# Finding a chosen density in one of the crystals that contain nickel

Candidates: 11 crystals that contain nickel. Wanted: a density of 8.49 g/cm³, tolerance 0.20 g/cm³. The density is computed candidate by candidate with PBEsol in VASP 6.6.1. Candidates and their known mean atomic mass:

\begin{tabular}{lr}
\hline
candidate & mean atomic mass (u) \\
\hline
NiO2 (P-3m1) & 30.23 \\
LaNi2As2 (I4/mmm) & 81.23 \\
NiPdIrWMo (Cm) & 127.42 \\
LaGaNi4 (P-6m2) & 73.90 \\
LuNiC2 (Amm2) & 64.42 \\
NiSn3 (Cu3Au type) & 103.71 \\
Ni3Si (Cu3Au type) & 51.04 \\
AlNi (CsCl type) & 42.84 \\
Ni6CuS16 (R-3) & 40.38 \\
AlNi (rock salt) & 42.84 \\
Zn15Ni4 (P-1) & 63.97 \\
\hline
\end{tabular}

The search relies on earlier results for crystals that contain nickel. In these, the density is mostly higher where the mean atomic mass is higher.

First: AlNi (rock salt). Result: 5.14 g/cm³. The result is below the target. LaGaNi4 has a higher mean atomic mass (73.90 u) and is tried next. It gives 8.51 g/cm³. This is the crystal the search was for. The search ends.